Our goal: tune the biaxial strain in the (0001) plane until the volume per atom of Co6WMo (P-6m2) comes to 11.64 Å³, to within 0.02 Å³. Each run is a PET-OMat-S calculation done in UPET. The list of possible settings is short: -1, -0.5, 0, +0.5 and +1 %. Nothing outside that list can be run.

We begin at 0 %, which gives 11.48 Å³. The value so far is too low. We know that stretching a crystal usually gives it more volume, so the next setting should be on the side this points to. That is +1 %, and it gives 11.64 Å³. That is within the tolerance of the target, so the search ends here.